**Searching among crystals of space group Fm-3m that contain bromine for a crystal with a chosen elastic constant C44**

Among 9 crystals of space group Fm-3m that contain bromine, one with an elastic constant C44 of 9.6 GPa within 0.2 GPa is sought. The calculations use PBE in VASP 6.6.1, one candidate at a time.

Earlier calculations already provide formation energy for all candidates, summarised in this table.

```
candidate	formation energy (eV/atom)
Rb2WBr6	-1.12
Cs2AgSbBr6	-1.18
Rb2TeBr6	-1.15
Rb2SeBr6	-1.02
Cs2CaZnBr6	-1.67
Rb2CaZnBr6	-1.63
Cs2InAgBr6	-1.25
K2ReBr6	-1.07
Rb2SnBr6	-1.31
```

Guiding the choice is a rule from earlier results for crystals of space group Fm-3m that contain bromine: as formation energy rises, elastic constant C44 mostly falls.

The first candidate is Rb2TeBr6, with an elastic constant C44 of 5.3 GPa.

Since the result is too low, Rb2CaZnBr6 is chosen next for its lower formation energy of −1.63 eV/atom, and it gives 9.7 GPa.

Here the result is within the tolerance around the target 9.6 GPa, so this is the crystal sought.